Setting strain along [001] under uniaxial stress to reach a chosen mean nearest-neighbour distance in ZrTiPb2O6 (I4mm)

This brief records a search for the strain along [001] under uniaxial stress that brings the mean nearest-neighbour distance of ZrTiPb2O6 (I4mm) to 2.0477 Å, to within 0.0005 Å, using PBEsol as implemented in VASP. The admissible settings are limited to 0, +0.8, +1.6 and +2.4 %.

A first calculation is made at 0 %, with the result 2.0507 Å.

An extreme setting was used for the first run, and the resulting value exceeded the target. The remaining settings all lie on one side of it. Of these, +1.6 % came next and gave 2.0444 Å.

A linear estimate from the last two results places the target near +0.76 %. At +0.8 %, the closest setting available, the value is 2.0475 Å.

The target is thereby reached within the tolerance, which ends the search after a total of three runs.

The table below lists all runs described above, in the order in which they were carried out.

| strain (%) | mean nearest-neighbour distance (Å) |
|---|---|
| 0 | 2.0507 |
| 1.6 | 2.0444 |
| 0.8 | 2.0475 |